Among 16 crystals that contain sulfur, the one with a transverse speed of sound of 4.6 km/s, within 0.1 km/s, is sought. Candidates are calculated one after another with r2SCAN+D3(BJ), using GPAW.

The table below lists the volume per atom of each candidate as obtained in earlier calculations.

\begin{tabular}{lrr}
\hline
candidate & structure & volume per atom (Å³) \\
\hline
CdS & rock salt & 19.90 \\
ZnHgS2 & P6\_3mc & 22.26 \\
LiInS2 & I-42d & 22.40 \\
Zn4TeS3 & P3m1 & 21.19 \\
ZnCd2Te2S & P3m1 & 29.02 \\
Zn3HgSe2S2 & P3m1 & 22.29 \\
Mg3HgSe2S2 & P3m1 & 24.97 \\
CdS & wurtzite & 24.97 \\
Rb2S & antifluorite & 38.21 \\
ZnS & zinc blende & 19.16 \\
Li2S & antifluorite & 15.09 \\
CdZnS2 & P-4m2 & 21.87 \\
Zn2SeS & P-4m2 & 20.65 \\
Zn4TeS3 & Amm2 & 21.16 \\
Zn4TeSe2S & Pm & 22.73 \\
CdS & zinc blende & 24.93 \\
\hline
\end{tabular}

Among crystals that contain sulfur, earlier calculations indicate that those with a larger volume per atom generally have a lower transverse speed of sound, and the selection was made on this basis.

Starting with ZnCd2Te2S, the calculated value is 1.6 km/s.

This result is too low, so a crystal with a smaller volume per atom is taken next: ZnS, with 19.16 Å³. It gives 2.9 km/s.

The value falls short of the target. The next candidate therefore has a smaller volume per atom: Li2S, at 15.09 Å³, which gives 4.6 km/s.

Its value lies within the tolerance, and it is thus the crystal sought.